Among 12 films that contain sulfur, one is sought whose ionisation energy equals 4.40 eV within 0.06 eV. The candidates are calculated one after the other with PBEsol in the unnamed plane-wave code. For each candidate, the band gap has already been calculated. The values are as follows.

| candidate | crystal structure | film | band gap (eV) |
|---|---|---|---|
| Sc2TeS2(010) | Immm | 5.1 Å | 1.61 |
| ZnCd2S3(100) | C2 | 6.0 Å | 1.92 |
| Pb4TeSe2S(110) | P4mm | 15.4 Å | 0.36 |
| Pb3SeS2(010) | Immm | 6.0 Å | 1.36 |
| Cd2SeS(110) | I-42d | 4.2 Å | 1.99 |
| Zn2Cd3Te3S2(11-20) | R3m | 6.4 Å | 1.67 |
| TaAgS3(110) | Cmcm | 9.7 Å | 0.22 |
| ZrSO(101) | P4/nmm | 9.3 Å | 1.26 |
| Ag2S(100) | P4_32_12 | 8.9 Å | 0.95 |
| ZnHgS2(10-10) | P6_3mc | 3.4 Å | 1.35 |
| ThS2(001) | Pnma | 17.1 Å | 1.24 |
| ZnCdSeS(11-20) | R3m | 6.0 Å | 1.83 |

The choice is guided by earlier results for films that contain sulfur: where the band gap is larger, the ionisation energy is mostly higher as well.

The first candidate is Zn2Cd3Te3S2(11-20), whose ionisation energy comes out as 5.48 eV. To lower the result, the search moves to a smaller band gap: Pb4TeSe2S(110), with 0.36 eV, gives 4.38 eV. The target is reached with Pb4TeSe2S(110), whose result is 4.38 eV. This required two runs.